This search uses PBEsol in Quantum ESPRESSO to find out at which biaxial strain in the (100) plane the mean nearest-neighbour distance of B3PN2 (I-4m2) comes to 1.655 Å, within 0.002 Å. Runs can be done only at -2, -1, 0, +1 and +2 %, and at no other settings.

Run one is at 0 % and comes out at 1.670 Å. The current value is too high. It is known that stretching a crystal usually moves its atoms apart, so −1 % is the sensible next setting. It gives 1.656 Å. This result is within tolerance, and the search is done.